The target was a volume per atom of 12.931 Å³, within 0.200 Å³, for FeC5O5 (C2/c), to be reached by choosing the pressure. The calculations were done with r2SCAN+D3(BJ) in the unnamed plane-wave code. No runs were possible at settings other than 0, 1.5, 3 and 6 GPa.

The first calculation was done at 0 GPa and gave 15.041 Å³. At this point the result was too high. It is known that pressure lowers the volume per atom, so the search moved to 1.5 GPa. This gave 13.596 Å³. The direction was right, but the target was not yet reached, so 3 GPa came next and gave 12.838 Å³. Since this lay within the tolerance, the search was complete.